This entry documents a search for the share of Ba replaced by Sr at which BaO (rock salt) attains a maximum zone-centre vibration frequency of 296.92 cm⁻¹ (tolerance 4.00 cm⁻¹), using PBE in GPAW. The search is restricted to the computed settings, namely 0, 25, 50, 75 and 100 %.

The first run, at 50 %, gives 280.09 cm⁻¹. As the result falls short of the target and its dependence is not yet known, a further run is made at 0 %. It gives 196.21 cm⁻¹. As the previous step increased the distance from the target, the next run is at 75 %, on the opposite side. It yields 298.45 cm⁻¹. The result is close enough to 296.92 cm⁻¹, so no further runs are needed. The search took three runs.